To find the biaxial strain in the (001) plane at which Ba2HfTiO6 (Pmm2) attains a minimum direct gap of 2.494 eV, within 0.008 eV, we performed a series of PBEsol calculations with the unnamed plane-wave code. Since runs are possible only at 0, +0.8, +1.6 and +2.4 %, the answer is restricted to these values.

Starting at 0 %, we obtain 2.655 eV. With the first run at the edge of the range giving too high a value, the search could continue in one direction only, and the run at +1.6 % then gave 2.561 eV. A straight line through the last two results reaches the target at about +2.74 %. The nearest available setting is +2.4 %, which gives 2.494 eV. This value lies within the tolerance, so the search was complete after three runs.

For completeness, every run discussed in this section is collected in the following table, arranged in the order in which it was carried out.

\begin{tabular}{lr}
\hline
strain (\%) & minimum direct gap (eV) \\
\hline
0 & 2.655 \\
1.6 & 2.561 \\
2.4 & 2.494 \\
\hline
\end{tabular}